Among 12 crystals that contain boron, we look for one with a maximum zone-centre phonon frequency without LO shift of 1193 cm⁻¹, within 10 cm⁻¹. Each candidate is calculated in turn with MACE-MPA-0 in MACE 0.3.16. Known from earlier work, the mean nearest-neighbour distance of each candidate is shown below.

| candidate | structure | mean nearest-neighbour distance (Å) |
|---|---|---|
| AlGa2BN4 | Cm | 1.75 |
| Ti3NbB4 | Pm | 2.09 |
| Mn4AlGaB4 | Cmmm | 2.01 |
| CeYIr6B4 | P6/mmm | 2.35 |
| InBSbAs | Pmm2 | 2.31 |
| Zr2BC | P4/mmm | 2.40 |
| B3P2N | Imm2 | 1.75 |
| BSbN2 | R3m | 1.74 |
| Mg6Zn2BN | P4/mmm | 2.33 |
| ScVIr6B | F-43m | 2.23 |
| Ga3B3AsN5 | Cm | 1.65 |
| CoNi2B3 | Cmcm | 1.94 |

For crystals that contain boron, previous calculations show a trend: as the mean nearest-neighbour distance rises, the maximum zone-centre phonon frequency without LO shift mostly falls. A larger mean nearest-neighbour distance therefore suggests a lower maximum zone-centre phonon frequency without LO shift.

The first candidate is Zr2BC, with a maximum zone-centre phonon frequency without LO shift of 477 cm⁻¹.

The last value is too low. A smaller mean nearest-neighbour distance points to Ga3B3AsN5, at 1.65 Å, which gives 1187 cm⁻¹.

That settles the search: this crystal is the one wanted.